# Finding the share of S replaced by Se that gives Cu2AuAsS4 (P-42m) a target volume per atom

We look for the share of S replaced by Se that brings the volume per atom of Cu2AuAsS4 (P-42m) to 21.7 Å³, with a tolerance of 0.2 Å³. Each run uses PBE+D4 in CP2K. For this task, you pick your runs from 0, 25, 50, 75 and 100 % and from nothing else.

The search begins at 0 %, which gives 19.5 Å³. Since the first run sits at an end of the available range and falls short of the target, the search continues on the one side that is left. The next run uses 25 % and gives 20.2 Å³. A straight line through the last two runs reaches the target at about 79 %. The nearest available setting is 75 %, which gives 21.8 Å³. That meets the target within the tolerance. The search ends here, after three runs.